For VSn2SeS5 (P3m1), the strain along [1-100] under uniaxial stress is sought at which the mean nearest-neighbour distance equals 2.506 Å, within 0.001 Å. Calculations with rev-vdW-DF2, carried out in VASP, provide the answer. Calculations can be performed only at the following settings: -2.4, -1.6, -0.8 and 0 %.

Starting at 0 %, one obtains 2.531 Å.
The next run uses −0.8 % and gives 2.523 Å. This setting was chosen because the value so far was too high, and stretching a crystal usually moves its atoms apart.
On a linear estimate from the preceding two runs, the target should be met near −2.50 %. The next run is at −2.4 %, the nearest setting available, and gives 2.506 Å.
This result agrees with the target of 2.506 Å within the tolerance, and the search ends after three runs.